In this example we ask which of 13 crystals of three elements has a formation energy of -1.680 eV/atom, within 0.100 eV/atom. The formation energy is calculated for one candidate at a time, using PBEsol in the unnamed code.

Before we begin, we collect the known values of mean atomic mass for all candidates in a table.

| candidate | mean atomic mass (u) |
|---|---|
| HfNb3O8 (Immm) | 49 |
| ZrSi3O8 (P3m1) | 25 |
| Zn4TeSe3 (P3m1) | 78 |
| CaNiF3 (cubic perovskite) | 31 |
| NdSmMg2 (Heusler) | 86 |
| AuPd2Te6 (P-31m) | 131 |
| VRuGe (P-6m2) | 75 |
| Sn3Se2S (C2/m) | 91 |
| CuAuSn2 (P312) | 124 |
| Si5GeSn2 (Cmm2) | 56 |
| Ti3Nb2N5 (R-3m) | 40 |
| In2Ni3Pd (P-6m2) | 85 |
| In4Sn3Pb (I-42m) | 128 |

Within crystals of three elements, earlier results show that the formation energy is mostly higher when the mean atomic mass is higher. This observation guides the choice that follows.

We begin with AuPd2Te6. Its formation energy comes out as -0.275 eV/atom. Because this is too high, the next run is for In2Ni3Pd, a crystal with a lower mean atomic mass (85 u). It yields -0.089 eV/atom. Contrary to the rule of thumb, In2Ni3Pd moves the result away from the target. We should keep in mind that other factors besides the mean atomic mass play a part. Since the value is too high, the next candidate should have a lower mean atomic mass. We take CaNiF3 (31 u) and find -2.121 eV/atom. The last two results define a straight line, which reaches the target at a mean atomic mass of approximately 43 u. The remaining candidate nearest to this is Ti3Nb2N5, with 40 u, and it gives -1.623 eV/atom. Since the value lies within the tolerance, this is the crystal we set out to find. In total the search required four runs.